The biaxial strain in the (11-20) plane required for the volume per atom of TlBAsP (R3m) to reach 19.155 Å³, within a tolerance of 0.030 Å³, is located by a series of PET-OMAD-S runs in UPET 0.3.1. No settings other than -3, -2, -1 and 0 % were available for the calculations.

At 0 %, a value of 19.722 Å³ is obtained. Because stretching a crystal usually gives it more volume and the current value was too high, -2 % was chosen for the next run, giving 19.335 Å³. Linear estimation based on the last two runs gives a setting of about -2.9 %. The run at -3 %, the closest available, results in 19.137 Å³. The target of 19.155 Å³ is thus met within the tolerance, and no further runs were required.